At which share of Sc replaced by Lu does the volume per atom of ScS (rock salt) reach 19.498 Å³, within 0.090 Å³? I answer this with PBE calculations in the unnamed code. You can choose among 0, 25, 50, 75 and 100 %, since these are the settings at which runs can be done.

At 50 %, the first result is 18.736 Å³. This is too low, and one run does not tell me which way to go. So I make a second run at 0 %, which gives 17.746 Å³. By a straight line through the two most recent points, the target lies at about 88 %. At 100 %, the closest setting I can use, I get 19.507 Å³. That is within the tolerance, which ends the search.

Here are all of these runs in one table, in the order I carried them out.

```
share replaced (%)  volume per atom (Å³)
50                                18.736
0                                 17.746
100                               19.507
```